Calculations with PBEsol in VASP 6.6.1 determine at which pressure the lattice parameter a of Sb (Pm-3m) reaches 3.0461 Å within 0.0020 Å. The accessible settings are limited to 0, 0.5, 1, 1.5 and 2 GPa.

We start at 0 GPa, which gives 3.0634 Å.

The current value is too high, and pressure usually shortens the lattice parameters. Accordingly, 1 GPa is tried next and yields 3.0470 Å. This meets the target within tolerance, which ends the search.